Which strain along [010] under uniaxial stress gives Al4BiSbP2 (Pmm2) a uniaxial stress of -2.20 GPa? We accept results within 0.20 GPa. The calculations use VASP with PBEsol. The available settings are -2.4, -1.2, +1.2 and +2.4 %. Runs at any other setting are not possible.

The first run, at -1.2 %, gives -1.15 GPa. So far the result is too high. Because more stretching needs more tensile stress, the next setting is -2.4 %. It gives -2.23 GPa. This is close enough to -2.20 GPa. The search ends after two runs. If we interpolate between the runs, we get -2.20 GPa exactly at about -2.37 %.